This section describes a search among 13 crystals that contain germanium for a net spin moment per atom of 1.23 μB, allowing 0.04 μB. Candidates are calculated one at a time with AM05 in VASP.

The following table gives the density of states near the Fermi level for each candidate. All values come from earlier calculations.

| candidate | structure | DOS within 0.2 eV of the Fermi level (states/eV per atom) |
|---|---|---|
| Mn2CoRhGe2 | P-6m2 | 0.7 |
| Mn2CoIrGe2 | P-6m2 | 0.7 |
| MnAgPtGe | F-43m | 0.4 |
| MnRh2Ge | Heusler | 0.5 |
| NiRuGe | P4/nmm | 1.3 |
| CoPdGe | P4/nmm | 1.0 |
| Co2SiGe | P4/mmm | 0.6 |
| VPt4Ge | P-6m2 | 1.0 |
| CoGe | CsCl type | 0.9 |
| MnCo2Ge | Heusler | 0.3 |
| VGeSnC | P3m1 | 0.6 |
| Mn2CoRuGe2 | P-6m2 | 0.7 |
| MnNiAgGe | F-43m | 0.5 |

We know from earlier results that, within crystals that contain germanium, a higher density of states near the Fermi level usually comes with a smaller net spin moment per atom, and we let this guide the choice. Starting with CoGe, we obtain a net spin moment per atom of 0.31 μB. We are below the target, so a crystal with a lower density of states near the Fermi level comes next. For MnCo2Ge, with 0.3 states/eV per atom, the value is 1.25 μB. Since the result falls within the tolerance, the search ends with this crystal.